This section describes how I searched for the strain along [111] under uniaxial stress at which the density of PbTe (rock salt) equals 8.07 g/cm³ within 0.01 g/cm³, with calculations at the r2SCAN+rVV10 level in VASP. Only 0, +1.2, +2.4 and +3.6 % can be used as settings.

The first run, at 0 %, gives 8.10 g/cm³. At this point the result was too high. It is known that stretching a crystal usually lowers its density, so the next run used +2.4 % and gave 8.04 g/cm³.

Drawing a straight line through the two most recent results puts the target at roughly +1.2 %. The nearest setting I can use is +1.2 %. It gives 8.07 g/cm³. The value is within the tolerance, so the search was complete after three runs.

For reference, all of these runs are collected in the following table in the order I made them.

```
strain (%),density (g/cm³)
0,8.10
2.4,8.04
1.2,8.07
```